Search of crystals that contain magnesium for a given band gap

The 17 crystals that contain magnesium are searched for a band gap of 1.774 eV, within 0.300 eV, by calculating one candidate at a time with PBEsol in Quantum ESPRESSO. Geometries come from a prior relaxation with r2SCAN. Already known for all candidates is the mean atomic mass:

| candidate | structure | mean atomic mass (u) |
|---|---|---|
| Mg5ZnO6 | P4/mmm | 23.6 |
| MgV2O6 | Fm-3m | 24.7 |
| MgAl2In2CdS8 | Imm2 | 48.3 |
| MgIn4CdS8 | F-43m | 60.9 |
| MgF2 | fluorite | 20.8 |
| MgZnIN | R3m | 57.6 |
| MgF2 | rutile | 20.8 |
| Mg2PdPt | Heusler | 87.5 |
| Sr2CaMgC4O12 | Pm | 24.0 |
| Y2MgAu2Sn | P3m1 | 119.1 |
| Mg5CdO6 | P4/mmm | 27.5 |
| La2MgAu2Sn | P3m1 | 135.8 |
| SrMgC2O6 | Pmc2_1 | 23.2 |
| Mg5HgO6 | P4/mmm | 34.8 |
| MgSiSnO5 | Amm2 | 31.4 |
| Mg3HgSe2S2 | Cm | 61.9 |
| YMg2NbO6 | Cc | 32.6 |

Earlier results for crystals that contain magnesium show that a higher mean atomic mass mostly goes with a smaller band gap. This guides the choice among the candidates.

Starting with Sr2CaMgC4O12 gives 4.501 eV.

To bring the value down, Mg3HgSe2S2 with a higher mean atomic mass (61.9 u) is calculated next: 1.220 eV.

A straight line through the last two points calls for a mean atomic mass of about 55.5 u. MgZnIN, whose mean atomic mass is 57.6 u, comes nearest and gives 0.000 eV.

Contrary to the rule of thumb, the value for MgZnIN departs from the target. Other factors than mean atomic mass matter, and the search goes on. Since the value is too low, the search moves to a lower mean atomic mass: YMg2NbO6 (32.6 u), giving 3.461 eV.

The last two results, joined by a straight line, reach the target at a mean atomic mass of about 44.8 u. Of the remaining crystals, MgAl2In2CdS8 with 48.3 u is closest. It gives 1.764 eV.

The value falls inside the tolerance, so the search stops with this crystal.